The task: find the strain along [010] under uniaxial stress at which Al3GaAs2P2 (Pm) has a band gap of 1.444 eV, give or take 0.030 eV. Calculations with rev-vdW-DF2, run in CP2K, will answer it. Before these calculations, the crystal structures had been relaxed with r2SCAN. For this question, the allowed settings are -4.5, -3, -1.5 and 0 %. A run at any other setting is not possible.

At 0 %, the first run comes out at 1.525 eV. The first run already used a setting at the end of the range, and its value came out too high. That leaves only the settings on one side of it, so the next run uses -1.5 %. It gives 1.391 eV. Since -1.5 % and 0 % are neighbouring settings and their results lie on opposite sides of 1.444 eV, there is nothing in between to try, and neither result is within the tolerance. The best we can report is -1.5 %, with 1.391 eV. Linear interpolation between the two gives about -0.9 % as the point where the target would be reached.